The question is at which share of Se replaced by S the lattice parameter c of Se (P3_121) reaches 4.6493 Å, within 0.0300 Å. It is answered by calculations with PBE+D3(BJ) in VASP. At settings other than 0, 33.3, 66.7, 75 and 100 %, no runs could be done.

The calculation at 100 % serves as a starting point and gives 4.4115 Å.

The first run was made at one end of the available range of settings, and its value was too low. Only settings on one side therefore remain, and the next run, at 66.7 %, gives 4.6599 Å.

The result therefore agrees with the target of 4.6493 Å within the tolerance, and no further run is needed.

Interpolating between the calculated points, exactly 4.6493 Å would be reached at about 68.12 %.